**The pressure that gives Sr2RuSnO6 (P4/mmm) a chosen density**

The target is a density of 6.463 g/cm³ for Sr2RuSnO6 (P4/mmm), within 0.010 g/cm³. The setting to vary is pressure. Each run uses PBE in VASP. The settings at which a calculation may be performed are restricted to 0, 2, 4 and 8 GPa.

At 0 GPa, the first run yields 6.169 g/cm³. So far the result was too low. It is known that pressure raises the density. That pointed to 2 GPa as the next setting. The run gave 6.250 g/cm³. A straight line through the last two runs reaches the target at about 7.3 GPa. The nearest available setting is 8 GPa. It gives 6.468 g/cm³. This is within the tolerance. The search ends here.

The next table gathers the runs. Each row is one run, in the order it was made.

```
pressure (GPa)  density (g/cm³)
0                         6.169
2                         6.250
8                         6.468
```